The band gap of crystals that contain fluorine: looking for a target value

The question in this section is which of 10 crystals that contain fluorine has a band gap of 1.12 eV, to within 0.20 eV. The band gap was calculated one candidate at a time with LDA in the unnamed code. The following table shows the volume per atom of each candidate, which was obtained in earlier calculations.

```
candidate     structure  volume per atom (Å³)
RbCdCO3F          P-6m2                  13.7
InF         zinc blende                  23.4
LiF           rock salt                   7.5
KF            rock salt                  17.2
CdF2           fluorite                  12.4
MgF2               Pa-3                   9.6
BaMgSbF          P4/nmm                  24.2
KCdCO3F           P-6m2                  13.2
Zn3Sb4O6F6        I-43m                  13.7
InF3               R-3c                  13.6
```

In earlier results for crystals that contain fluorine, the volume per atom and the band gap mostly move in opposite directions, with a larger volume per atom going with a smaller band gap, and this guided the choice.

First, Zn3Sb4O6F6 was calculated, and the result is 2.70 eV.

The value is above the target, so the next candidate has a larger volume per atom. This is InF (23.4 Å³), which gives 1.18 eV.

Since this is within the tolerance, the search ended here with the crystal that was being looked for, having needed two runs.